### Search among crystals that contain scandium for a target density

The aim was to find which of 11 crystals that contain scandium had a density of 4.8 g/cm³, within 0.1 g/cm³. The density was calculated with SevenNet-l3i5+D3(BJ) in SevenNet for one candidate at a time.

The candidates are listed below together with their mean atomic mass, which was known in advance.

```
candidate	mean atomic mass (u)
YScAl2O6 (I-42m)	28.38
LiScH2F2 (R3m)	15.32
ScAl2InN4 (P4mm)	33.72
La2YScO6 (R3)	50.77
ScVPb2O6 (Amm2)	60.63
ScZrTiTaO8 (I-4)	41.08
CuScO2 (R-3m)	35.12
ScInN2 (C2/m)	46.95
ScAlInN3 (Imm2)	38.13
Sc4AlN5 (C2/m)	27.68
ScAgSe2 (R3m)	77.69
```

Earlier work on crystals that contain scandium had shown a general tendency for a higher mean atomic mass to accompany a higher density, and the search followed this tendency.

The search began with ScVPb2O6, which gave a density of 7.4 g/cm³. To lower the result, a candidate with a lower mean atomic mass was selected, namely Sc4AlN5 (27.68 u). It gave 4.3 g/cm³. By a linear estimate from the two latest results, the target corresponds to a mean atomic mass of about 32.99 u. The closest remaining candidate, ScAl2InN4 at 33.72 u, yielded 5.4 g/cm³. A linear estimate based on the last two results gave a mean atomic mass of about 30.43 u. The candidate YScAl2O6, with 28.38 u, was closest and resulted in 4.8 g/cm³. This crystal satisfied the requirement of 4.8 g/cm³, and the search closed after four runs.